This page tracks a search for the thickness of a film with (110) faces that brings the minimum direct gap of Sr2SeS (P4/mmm) to 3.39 eV within 0.01 eV, with each run done in GPAW at the HSE06@PBE level. Before these calculations, all structures were relaxed with r2SCAN. Because runs can only be done at 6.2, 9.3, 12.4 and 15.5 Å, the question has to be settled at one of these settings.

The first run, at 9.3 Å, gives 3.48 eV. The value is too high, and one run cannot show which direction helps, so we add a run at 12.4 Å, giving 3.43 eV. Since the last run approached the target without reaching it, we move on to 15.5 Å and obtain 3.39 eV. That is close enough to the target of 3.39 eV, and no further runs are needed.